Which of 12 point defects in crystals that contain oxygen has a substitution energy of 8.7 eV, within 0.3 eV? The substitution energy is calculated with LDA in Quantum ESPRESSO 7.5, one candidate at a time. The change in volume per atom of each candidate is known from earlier calculations:

| candidate | crystal structure | defect | change in volume (%) |
|---|---|---|---|
| Sr2CuO4 | I4/mmm | Zn-doped, cell of 35 atoms | 0.805 |
| NbAlO4 | Cmmm | As-doped, cell of 24 atoms | 6.598 |
| ZrO2 | P4_2/nmc | Bi-doped, cell of 24 atoms | 3.091 |
| SrO | rock salt | Cl-doped, cell of 32 atoms | 2.623 |
| BaTiO3 | Amm2 | Cs-doped, +1% biaxial strain in the (001) plane, cell of 30 atoms | 0.745 |
| WMoO6 | P4mm | Nb-doped, cell of 32 atoms | 1.011 |
| Zr3HfO8 | Pmm2 | F-doped, cell of 24 atoms | 0.051 |
| TiMnIn2O6 | P-6m2 | Pb-doped, cell of 30 atoms | 2.232 |
| SrNbO3 | P4/mbm | P-doped, cell of 30 atoms | 4.621 |
| TiO2 | Cmmm | V-doped, +3% biaxial strain in the (110) plane, cell of 24 atoms | −0.450 |
| KLiMnO2 | C2/m | Fe-doped, cell of 30 atoms | −0.873 |
| NaNbO3 | R3c | Ti-doped, cell of 40 atoms | −0.595 |

The search relies on a trend seen in earlier results for point defects in crystals that contain oxygen. Those with a larger change in volume per atom mostly have a higher substitution energy.

The first calculation, for Cs-doped BaTiO3, gives 5.5 eV. The result is below the target. A crystal with a larger change in volume per atom is next, Bi-doped ZrO2 at 3.091 %, and it gives 8.5 eV. This crystal is the one that was looked for, and the search ends after two runs.